To find the strain along [100] under uniaxial stress at which TiGeO4 (P2_1/c) has a band gap of 1.44 eV, within 0.01 eV, a series of LDA calculations was run in GPAW 26.7.0. All crystals were first relaxed with PBEsol, and the calculations were then performed on the relaxed structures. Only the settings -4.5, -3, -1.5 and 0 % were available for the runs.

Starting from -3 %, the first result is 1.50 eV. This is too high, and a single run does not show which direction to go, so a second run is made at 0 %. It gives 1.39 eV. According to a straight line through the previous two runs, the target lies at about -1.4 %. At -1.5 %, the setting closest to this, the calculation gives 1.44 eV. The result lies within the tolerance, and the search is complete after three runs.